## Determination of the biaxial strain in the (0001) plane that sets the mean nearest-neighbour distance of TiTeSe (P-3m1)

To find the biaxial strain in the (0001) plane giving TiTeSe (P-3m1) a mean nearest-neighbour distance of 2.612 Å (tolerance 0.001 Å), a series of LDA calculations was run in CP2K. Permitted settings for the runs: -2, -1, 0, +1 and +2 %.

The first run, at 0 %, gives 2.601 Å.
Given that the present value is too low and that stretching a crystal usually moves its atoms apart, the appropriate next setting is +2 %. It gives 2.612 Å.
The result is within the tolerance, so no further runs are needed. Total: two runs.